You wanted to know what biaxial strain in the (001) plane brings the strain normal to the plane of Cu2AgPd (P4/mmm) to -2.50 %, give or take 0.30 %. I ran PBEsol calculations in VASP 6.6.1 to find out. Bear in mind that the only settings available for runs are -1.5, -0.75, +0.75 and +1.5 %.

A first calculation at +0.75 % came out at -1.26 %. Because a crystal that is stretched in a plane usually gets thinner across it, a value that is too high tells you which side of the range to search. I therefore went to +1.5 % and got -2.53 %. That falls within the tolerance, so no further runs were needed. Interpolating between the runs, exactly -2.50 % would be reached at about +1.482 %.